For CoSbS (Pmn2_1), I want the pressure that puts the density at 7.361 g/cm³, within 0.020 g/cm³. The runs use PBEsol in CP2K 2026.2. My calculations cover 0, 2.5, 5 and 7.5 GPa and nothing else.

The run at 0 GPa comes first and gives 6.971 g/cm³. So far the result is too low, and pressure raises the density. I therefore tried 5 GPa next and got 7.231 g/cm³. A linear estimate gives about 7.5 GPa. The nearest setting to that is 7.5 GPa, where the result is 7.349 g/cm³. With this, the search is done. The result is within the tolerance, and it took three runs.